Using PBE in the unnamed plane-wave code, we look for the thickness of a film with (110) faces at which the work function of Al2CoRh (P4/mmm) equals 4.675 eV to within 0.009 eV. Keep in mind that calculations can be run only at 4.2, 6.2, 8.3 and 10.4 Å, so the answer has to be one of these settings.

Our starting point is 6.2 Å, which gives 4.792 eV. This is too high, and one run does not tell us which way to go, so a second run is made at 4.2 Å. It gives 4.676 eV. The result lies within the tolerance, which completes the search after two runs.